The aim is the biaxial strain in the (001) plane that brings the density of Mo4SiGe7 (Pm) to 7.97 g/cm³ within 0.03 g/cm³. The calculations use PET-OMAD-S in UPET 0.3.1. Calculations are available only at 0, +1.5, +3 and +4.5 %.

Starting at 0 %, we obtain 8.35 g/cm³. The value so far is too high. Since stretching a crystal usually lowers its density, the next run used +1.5 %, which gave 8.17 g/cm³. A straight line through the last two runs reaches the target at about +3.2 %. The nearest available setting, +3 %, gives 7.98 g/cm³. This result lies within the tolerance, which ends the search after three runs.